### Finding a wanted band gap among crystals that contain antimony

Among 10 crystals that contain antimony, we look for a band gap of 0.461 eV, give or take 0.050 eV. The candidates are calculated one after another using PBEsol in ABINIT 10.8.3.

The table below lists the formation energy for every candidate, taken from earlier calculations.

```
candidate    structure  formation energy (eV/atom)
SrCaGaSbO6         I-4                       −2.28
Al3SbAsP            Cm                       −0.35
GaSb         CsCl type                        0.12
Ga3InSb4         P-4m2                       −0.10
AlGaSbP           Pmm2                       −0.24
Al2GaSb3          Imm2                       −0.12
Hf4CoIr3Sb4      P-43m                       −0.86
GaInSbP             Cm                       −0.15
GaInSbAs        Pmn2_1                       −0.14
GaAlSb2           P3m1                       −0.11
```

We let earlier results for crystals that contain antimony guide the choice. In those, the ones with a higher formation energy mostly have a smaller band gap. For SrCaGaSbO6, the first candidate, we obtain 1.906 eV. Too high. We move to Hf4CoIr3Sb4, whose formation energy is higher at −0.86 eV/atom, and get 1.204 eV. Since the result is above the target, we pick a crystal with a higher formation energy, namely Ga3InSb4 (−0.10 eV/atom). It gives 0.000 eV. Drawing a straight line through the two latest results suggests a formation energy of about −0.39 eV/atom. The closest remaining candidate is Al3SbAsP (−0.35 eV/atom), which gives 0.771 eV. The last two results, joined by a straight line, call for a formation energy of about −0.25 eV/atom. We take AlGaSbP, the nearest remaining match at −0.24 eV/atom, and get 0.239 eV. This search ends without a hit. The guiding rule, together with the five runs made, suggests a formation energy somewhere from −0.35 eV/atom to −0.24 eV/atom, yet every candidate left to try sits outside that range. The nearest value came from AlGaSbP, at 0.239 eV.